To find which of 12 crystals of space group P4/mmm reaches an effective hole mass of 0.10 mₑ within 0.02 mₑ, the candidates are calculated in turn with r2SCAN in the unnamed code. Earlier calculations provide the band gap for every candidate, as shown in the following table.

```
candidate   band gap (eV)
Tl2ICl              2.106
LuYAl2O6            3.497
Mg5ZnSe6            1.063
Pb2TeSe             0.427
LaSc2S4Cl           0.985
LaSc2S4Br           0.980
HfTi2Pb3O9          1.952
LaYSc2O6            3.064
CaHfAl2O6           2.647
ScAl2GaN4           1.226
SrCaO2              3.859
LaSc2S4I            0.981
```

The choice of candidates is guided by earlier results for crystals of space group P4/mmm: there, a larger band gap mostly comes with a larger effective hole mass.

1. The search begins with LaSc2S4I, which gives 0.62 mₑ.
2. Since the value is too high, a candidate with a smaller band gap is chosen next. This is Pb2TeSe, whose band gap is 0.427 eV, and its result is 0.11 mₑ.

With this result inside the tolerance, the crystal is identified, and the workflow stops after two runs.